For Ba3ZrTi2O9 (P-3m1), the share of Ba replaced by Sr yielding a lattice parameter a of 5.68 Å to within 0.01 Å is sought. PBEsol calculations with VASP are used for this purpose. The search was confined to the discrete settings 0, 33.3, 66.7 and 100 %.

At 66.7 %, a value of 5.65 Å is obtained. A value below the target is obtained, so a second point is required to establish the trend. At 100 %, 5.61 Å results. A straight line through the last two runs reaches the target at about 42 %. The nearest available setting, 33.3 %, gives 5.68 Å. This result is within the tolerance, so the search was concluded.